### Biaxial strain in the (001) plane required for a chosen density in BaYCuRuO5 (P4mm)

We looked for the biaxial strain in the (001) plane that brings the density of BaYCuRuO5 (P4mm) to 6.484 g/cm³ (tolerance 0.008 g/cm³), calculating with PET-OMat-S in UPET. The settings open to us are limited to -0.8, 0, +0.8 and +1.6 %.

At -0.8 % the result is 6.591 g/cm³.

The value so far is too high. Since stretching a crystal usually lowers its density, the next run uses +0.8 %, which gives 6.480 g/cm³.

That is close enough: 6.480 g/cm³ at +0.8 %, against a target of 6.484 g/cm³.

For exactly 6.484 g/cm³, interpolation between the runs suggests about +0.742 %.